Among 15 crystals of space group R-3m that contain fluorine, I looked for one with a band gap of 9.483 eV, within 0.200 eV, calculating the band gap with HSE06@PBE in GPAW for one candidate at a time. For the structures themselves, I relied on an earlier relaxation with PBE. The known values of mean atomic mass for the candidates are these:

<table>
<tr><th>candidate</th><th>mean atomic mass (u)</th></tr>
<tr><td>BaGeF6</td><td>40</td></tr>
<tr><td>NaLiP2F12</td><td>20</td></tr>
<tr><td>CdPbF4</td><td>66</td></tr>
<tr><td>Cs2ClF</td><td>80</td></tr>
<tr><td>Cs2IF</td><td>103</td></tr>
<tr><td>KYF4</td><td>34</td></tr>
<tr><td>Cs2BrF</td><td>91</td></tr>
<tr><td>BaCaCl2F2</td><td>48</td></tr>
<tr><td>LiGaF4</td><td>25</td></tr>
<tr><td>LaOF</td><td>58</td></tr>
<tr><td>LiYF4</td><td>29</td></tr>
<tr><td>NaLiBi2F12</td><td>42</td></tr>
<tr><td>Sr2NF</td><td>52</td></tr>
<tr><td>NaLiSb2F12</td><td>31</td></tr>
<tr><td>CsAgF2</td><td>70</td></tr>
</table>

The search was guided by a trend seen in earlier results for crystals of space group R-3m that contain fluorine, namely that a higher mean atomic mass mostly comes with a smaller band gap.

The first candidate was KYF4, for which the band gap came out as 9.233 eV. As the value was too low, I moved to NaLiSb2F12, whose mean atomic mass of 31 u is lower. It gave 7.176 eV. This went against the rule of thumb: with NaLiSb2F12, the value moved further from the target. Evidently the mean atomic mass is not the only factor, and I continued. As the value was too low, I moved to NaLiP2F12, whose mean atomic mass of 20 u is lower. It gave 9.598 eV. This is the crystal sought. The search took three runs in total.